**Selecting a crystal from crystals of space group Cmmm that contain carbon by its density of states near the Fermi level**

I search 11 crystals of space group Cmmm that contain carbon for a density of states near the Fermi level of 0.13 states/eV per atom, within 0.01 states/eV per atom, calculating each candidate in turn with r2SCAN in the unnamed plane-wave code. The mean nearest-neighbour distance of each candidate is known from earlier calculations and is listed below.

| candidate | mean nearest-neighbour distance (Å) |
|---|---|
| V4C3O | 2.027 |
| Zr3TaC4 | 2.295 |
| Zr3VC4 | 2.250 |
| ZrNb3C4 | 2.251 |
| Zr4CN3 | 2.300 |
| W4C3 | 2.154 |
| Mo4C3 | 2.146 |
| ZrTi3C4 | 2.192 |
| Ta3NbC4 | 2.225 |
| Ti4CN3 | 2.118 |
| ZrHf3C4 | 2.323 |

The choice follows what earlier results show for crystals of space group Cmmm that contain carbon, namely that the density of states near the Fermi level tends to fall as the mean nearest-neighbour distance rises. The search begins with V4C3O. Its density of states near the Fermi level is 0.46 states/eV per atom. The result is above the target. Next is Zr3TaC4, with a larger mean nearest-neighbour distance of 2.295 Å, which gives 0.19 states/eV per atom. That is too high, so I take a crystal with a larger mean nearest-neighbour distance next: ZrHf3C4, whose mean nearest-neighbour distance is 2.323 Å. It gives 0.12 states/eV per atom. With this crystal the search is complete after three runs.